### Adjusting the share of Ge replaced by Si to reach a target lattice parameter a in Ge (diamond)

For Ge (diamond), the aim was to find the share of Ge replaced by Si at which the lattice parameter a reaches 5.6274 Å, to within 0.0100 Å. The calculations were made with Tersoff in LAMMPS 22 Jul 2025. Only the settings 0, 12.5, 50, 87.5 and 100 % can be run, and no values in between.

The starting point was 0 %, where the result was 5.6568 Å. With the extreme setting of the first run giving too high a result, every remaining candidate lay on a single side of it. Of these, 50 % was tried next, and the calculation returned 5.5416 Å. A linear estimate based on the last two runs gives about 13 %, so I took the nearest available setting, 12.5 %. It gave 5.6274 Å. With this result the target is met within the tolerance, after three runs.

Below is a table of all the runs mentioned, kept in their original order.

| share replaced (%) | a (Å) |
|---|---|
| 0 | 5.6568 |
| 50 | 5.5416 |
| 12.5 | 5.6274 |